This search varies the isotropic strain for KTaO3 (cubic perovskite) until its shortest interatomic distance comes within 0.003 Å of 1.987 Å. Each run uses LDA in the unnamed code. Runs are possible only at 0, +0.6, +1.2, +1.8, +2.4 and +3 %.

We start at +1.2 % and get 2.000 Å. Because stretching the lattice lengthens the bonds, a value that is too high calls for a step toward 0 %. That run yields 1.976 Å. A linear estimate places the target at about +0.55 %. Since +0.6 % is the nearest available setting, the next run uses it and gives 1.988 Å. This meets the target of 1.987 Å within the tolerance, and the search stops.

The table below lists all runs in the order in which they were made.

| strain (%) | shortest distance (Å) |
|---|---|
| 1.2 | 2.000 |
| 0 | 1.976 |
| 0.6 | 1.988 |